In this example we had 8 crystals that contain oxygen and wanted to find one with a formation energy of -1.80 eV/atom, within 0.04 eV/atom. We calculated the formation energy with LDA in the unnamed code, one candidate at a time.

Before starting, we collected the mean nearest-neighbour distance of every candidate from earlier calculations, as shown in the following table.

```
candidate         structure  mean nearest-neighbour distance (Å)
SrSiO3     cubic perovskite                               1.9587
BaSiO3     cubic perovskite                               2.0265
Ba2ScTiO6             Fm-3m                               2.1371
NbSi3O8                Cmmm                               1.8355
Ba2ScSnO6             Fm-3m                               2.2130
Hf3NbO8                Cmmm                               2.1466
Ba2ScHfO6             Fm-3m                               2.2239
NbGe3O8                Cmmm                               1.9730
```

We used a trend seen in earlier results for crystals that contain oxygen: those with a larger mean nearest-neighbour distance mostly had a lower formation energy. This guided which candidate we picked. The search started with Ba2ScSnO6. The calculation gave -2.89 eV/atom. This was too low, so next we chose a crystal with a smaller mean nearest-neighbour distance: NbGe3O8, whose mean nearest-neighbour distance is 1.9730 Å. It gave -1.79 eV/atom. Its result fell within the tolerance of the target, and we ended the search after two runs.